Finding the biaxial strain in the (100) plane that sets the mean nearest-neighbour distance of LiVF4 (I4_1md)

The target is a mean nearest-neighbour distance of 1.9229 Å for LiVF4 (I4_1md), with a tolerance of 0.0004 Å. The biaxial strain in the (100) plane is varied, and each setting is calculated with PBEsol in Quantum ESPRESSO. Only the values 0, +1.2, +2.4 and +3.6 % can be sampled in the calculations.

The search begins at 0 %, which gives 1.9162 Å. The last value was too low. It is known that stretching a crystal usually moves its atoms apart. This points to +2.4 % as the next setting. The run gave 1.9228 Å. The value is within the tolerance. No further runs are needed. The search took two runs.